The aim is to find the biaxial strain in the (001) plane at which CrCuF4 (Cmmm) has an in-plane stress of 0.88 GPa, to within 0.20 GPa. Each trial setting is calculated with CHGNet 0.3.0 using the chgnet package. Runs are available at -2.4, -1.2, +1.2 and +2.4 % and at no other settings.

Starting at -1.2 %, we get a result of -1.11 GPa. The value obtained so far is too low. Since more stretching needs more tensile stress, the next run uses +2.4 %, which gives 1.24 GPa.

Since the results at -1.2 % and +2.4 % bracket the target, we try +1.2 %, which lies between the two, and get 0.76 GPa. This is within the tolerance, so the search is complete.